Finding a crystal with a given formation energy among crystals that contain copper

The search covers 9 crystals that contain copper, with the goal of a formation energy of 0.166 eV/atom within 0.030 eV/atom. One candidate at a time is calculated with LDA, run in GPAW.

The mean atomic mass of each candidate is known beforehand and appears in the table below.

```
candidate     structure  mean atomic mass (u)
Co3Cu3Sn2           R3m                  75.6
ScCu2Si2         I4/mmm                  45.6
Mg2Zn4CdCuO8         Pm                  38.4
NiCu3              Cmmm                  62.3
Be3Cu              C2/m                  22.6
Cu2ClF           P4/mmm                  45.4
Cu2Ag2PI           P4mm                  83.5
Co3Cu2             Immm                  60.8
NiCuSn           I4/mmm                  80.3
```

The search is guided by a trend seen in earlier results for crystals that contain copper, where a higher mean atomic mass mostly comes with a higher formation energy.

1. Starting with ScCu2Si2, we obtain -0.568 eV/atom.
2. Since the last result is too low, Co3Cu3Sn2 is chosen next for its higher mean atomic mass of 75.6 u. The calculation gives 0.175 eV/atom.

This crystal is therefore the one that was looked for, and the search ends here.